### Finding the biaxial strain in the (001) plane that gives ZrTiWSi6 (P2) a chosen volume per atom

For ZrTiWSi6 (P2), we search for the biaxial strain in the (001) plane that brings the volume per atom to 14.220 Å³, accepting any result within 0.030 Å³. All runs use PET-OMAD-S in UPET 0.3.1. Runs are available at -1.5, -0.75, 0, +0.75 and +1.5 % and at no other settings.

Starting at 0 %, we get a result of 14.361 Å³. The value obtained so far is too high. Since stretching a crystal usually gives it more volume, the next run uses -0.75 %, which gives 14.200 Å³. The result is close enough to the target of 14.220 Å³, and no further runs are needed. An interpolation between the runs suggests that the value would be exactly 14.220 Å³ at about -0.657 %.